# Reaching a chosen density in Si2N2O (Cmc2_1) by adjusting the share of Si replaced by Ge

We determine the share of Si replaced by Ge at which the density of Si2N2O (Cmc2_1) reaches 3.32 g/cm³ within 0.09 g/cm³, using MACE-MPA-0+D3(BJ) calculations in MACE. Within this study, simulations are restricted to 0, 25, 50, 75 and 100 %.

The first run, at 0 %, gives 2.80 g/cm³.
Here the first setting, taken from one end of the range, gave too low a result. Consequently, the search moves to 50 %, which gives 3.74 g/cm³.
From a straight line through the two latest results, the target lies near 28 %. We use 25 %, the closest setting, and obtain 3.29 g/cm³.
Agreement with the target of 3.32 g/cm³ is within the tolerance, which concludes the search after three runs.

The table below collects every run reported here, ordered as carried out.

```
share replaced (%)	density (g/cm³)
0	2.80
50	3.74
25	3.29
```